For AlAs (zinc blende), the elastic constant C11 depends on pressure. Which value gives 122.75 GPa, within 1.00 GPa? PBEsol calculations in Quantum ESPRESSO decide. We may pick from 0, 2, 4 and 8 GPa. No other setting can be run.

We start at 0 GPa. The result is 107.75 GPa. Because the first run sat at the end of the range and came out too low, only one side can be searched. 4 GPa is tried next. It yields 122.89 GPa.

That is close enough to 122.75 GPa. The search stops after two runs. An interpolation between runs suggests exactly 122.75 GPa at roughly 3.96 GPa.